The task is to identify, among 10 films with (110) faces, one with an electron affinity of 0.95 eV within 0.10 eV. Calculations with WC in PySCF 2.15.1 are carried out for one candidate at a time. All calculations start from structures that had previously been relaxed with PBEsol. The candidates and their band gaps, as known from earlier calculations, are summarised below.

```
candidate      crystal structure                     film  band gap (eV)
Rb2IBr(110)               P4/mmm                   17.7 Å            4.0
HgS(110)                       –   12 Å, S at the surface            0.5
AlCuTe2(110)               I-42d                    4.2 Å            1.7
CsCl(110)              CsCl type                    8.6 Å            4.4
Pb5TeSe4(110)               C2/m                    8.2 Å            0.9
Hg3SeS2(110)                   –  12 Å, Se at the surface            0.4
Cu5I2Cl3(110)                  –    9 Å, I at the surface            0.8
SiGe(110)            zinc blende          7.9 Å, H-capped            1.1
CsKSe(110)          half-Heusler                    5.7 Å            1.7
CuCl(110)                      –   9 Å, Cl at the surface            1.1
```

For films with (110) faces, a larger band gap has mostly been accompanied by a smaller electron affinity in earlier results. This relation is used to direct the search.

1. The first candidate is Pb5TeSe4(110), whose electron affinity comes out as 3.77 eV.
2. Since the value exceeds the target, the next candidate was chosen with a larger band gap. This is Rb2IBr(110), at 4.0 eV, and the result was 1.73 eV.
3. The result lies above the target. Accordingly, CsCl(110) was selected, whose band gap of 4.4 eV is larger. Its calculation yielded 0.93 eV.

This identifies the crystal sought, and no further candidates need to be examined.